Using LDA in CP2K, candidates from 8 films with (111) faces are calculated one after another to find an ionisation energy of 4.68 eV, within 0.20 eV.

The table below lists the band gap for each candidate, taken from earlier calculations.

```json
[
  {"candidate": "Na2Te(111)", "crystal structure": "antifluorite", "film": "16.4 Å", "band gap (eV)": 2.05},
  {"candidate": "Mg2C(111)", "crystal structure": "antifluorite", "film": "15.7 Å", "band gap (eV)": 1.12},
  {"candidate": "Ca3Cl2F4(111)", "crystal structure": "–", "film": "9 Å, Cl at the surface", "band gap (eV)": 5.54},
  {"candidate": "Ca3Br2F4(111)", "crystal structure": "–", "film": "9 Å, Br at the surface", "band gap (eV)": 4.30},
  {"candidate": "Ge(111)", "crystal structure": "diamond", "film": "6.6 Å, H-capped", "band gap (eV)": 0.89},
  {"candidate": "CaF2(111)", "crystal structure": "–", "film": "9 Å, F at the surface", "band gap (eV)": 6.78},
  {"candidate": "Ag2O(111)", "crystal structure": "Pn-3m", "film": "10.9 Å", "band gap (eV)": 0.38},
  {"candidate": "CaCl2(111)", "crystal structure": "fluorite", "film": "7.6 Å", "band gap (eV)": 5.05}
]
```

Guiding the choice is a trend seen in earlier results for films with (111) faces, where a larger band gap mostly goes with a higher ionisation energy. The first candidate is Mg2C(111), with an ionisation energy of 2.85 eV. With the result too low, Ca3Br2F4(111) is chosen for its larger band gap of 4.30 eV. It yields 8.05 eV. A straight line through the last two results puts the target at a band gap of about 2.24 eV. Of those left, Na2Te(111) comes nearest (2.05 eV), and it gives 4.37 eV. Here the screening comes to an end with no hit. The rule behind the search, together with the results so far, calls for a band gap between 2.05 eV and 4.30 eV, and the list of untried candidates holds none in that range. With 4.37 eV, the value for Na2Te(111) was the closest.